**Searching among crystals that contain chlorine for a crystal with a chosen minimum direct gap**

Among 13 crystals that contain chlorine, one with a minimum direct gap of 3.3 eV within 0.2 eV is sought. The calculations use G0W0@PBEsol in VASP 6.6.1, one candidate at a time. Relaxation of the structures had been done with PBE before this step.

The mean atomic mass is already known for each candidate and is listed below.

```
candidate         structure  mean atomic mass (u)
YClO                 P4/nmm                    47
Na3LiCl4              P-43m                    27
LiCl            zinc blende                    21
LiCl               wurtzite                    21
K2PtCl4              P4/mmm                    59
RbClO4                F-43m                    31
RbPbCl3    cubic perovskite                    80
NaCl              CsCl type                    29
CsClO4                F-43m                    39
LaClO                P4/nmm                    63
CuCl               wurtzite                    49
Ca2NCl                P-3m1                    32
Rb5ICl4              P4/mmm                    70
```

For crystals that contain chlorine, earlier results indicate that minimum direct gap mostly falls where mean atomic mass is higher. The search uses this to pick candidates.

A first calculation on CuCl yields 1.5 eV. The value lies below the target. A candidate with a lower mean atomic mass is needed. Ca2NCl, at 32 u, gives 3.4 eV. This crystal is the one that was looked for, and the search ends here.